Using r2SCAN+rVV10 in VASP, the share of V replaced by Cr is varied until the density of V (bcc) lies within 0.1 g/cm³ of 7.7 g/cm³. The available settings were limited to 0, 25, 50, 75 and 100 %.

A first run is made at 0 % and gives 6.4 g/cm³. With the first setting already at the limit of the range and its result too low, every remaining candidate lies on one side. Next in line is 50 %, with a result of 7.1 g/cm³.

Drawing a straight line through the last two results puts the target at about 93 %. Of the available settings, 100 % is nearest, and it gives 7.7 g/cm³. Here the target of 7.7 g/cm³ is met within the tolerance, after three runs in total.

In the table below, the runs described so far are listed in the order in which they were carried out.

| share replaced (%) | density (g/cm³) |
|---|---|
| 0 | 6.4 |
| 50 | 7.1 |
| 100 | 7.7 |